Calculations with PBE+D3(BJ) in GPAW show at which biaxial strain in the (100) plane the strain normal to the plane of PtSnS4 (P2/m) comes to 2.815 %, within 0.300 %. We can compute results at -2, -1, +1 and +2 %, and at no other setting.

The first run, at +1 %, gives -1.563 %.

The current result is too low. Because a crystal that is stretched in a plane usually gets thinner across it, the search turned to -1 %, which gave 1.533 %.

A linear estimate from the last two runs points to about -1.8 %. We run the closest setting, -2 %, and get 3.017 %.

The value falls within the tolerance. The search took three runs in all.